Which of 8 crystals of four elements has a band gap of 1.41 eV, within 0.10 eV? We calculate the band gap for one candidate at a time with optB88-vdW in VASP 6.6.1. Known mean atomic mass of each candidate:

| candidate | mean atomic mass (u) |
|---|---|
| AlInAsP (Pmm2) | 61.9 |
| Ga2In3As4P (Imm2) | 81.5 |
| ZrHfSO (P3m1) | 79.4 |
| AlGa2AsP2 (I-4m2) | 50.5 |
| Sc2TaNbO8 (P2) | 41.0 |
| MnFeCoGe (F-43m) | 60.6 |
| Li2BeSnS4 (I-4) | 33.7 |
| Ba2YSbO6 (Fm-3m) | 58.1 |

The choice follows a trend seen in earlier results for crystals of four elements. When the mean atomic mass is higher, the band gap is mostly smaller. Candidate 1 is Ga2In3As4P, with a result of 0.00 eV. This falls short. The next candidate, AlInAsP, has a lower mean atomic mass of 61.9 u. Its result is 0.83 eV. A straight line through the last two results points to a mean atomic mass of about 48.2 u. So AlGa2AsP2, with 50.5 u, is next. This gives 1.23 eV. A linear estimate from the last two results gives a mean atomic mass of about 45.4 u. The closest remaining candidate is Sc2TaNbO8, at 41.0 u. The result is 3.64 eV. No crystal was found. The mean atomic mass of the wanted crystal is expected to lie between 41.0 u and 50.5 u, given the results and the rule that guided the search. None of the remaining candidates falls there. The nearest value came from AlGa2AsP2: 1.23 eV. The search used four runs in total.